Using PBEsol in FLEUR, we look for the pressure at which SnC (zinc blende) reaches a minimum direct gap of 0.758 eV, allowing a deviation of 0.020 eV. The atomic positions and cell shapes had already been relaxed with PBE before the present calculations. It is worth keeping in mind that the runs are limited to a fixed set of settings, namely 0, 4, 8 and 12 GPa.

At 0 GPa, the starting point, the result is 0.593 eV.

Since the first run, made at the end of the range, gave a value that was too low, every setting that could raise it lies on the same side. We take 8 GPa next and find 0.912 eV.

From a straight line through the two latest points, the target should lie near 4.1 GPa. The closest setting available, 4 GPa, yields 0.765 eV.

Since this lies within the tolerance, no further runs are needed. In total the search took three runs.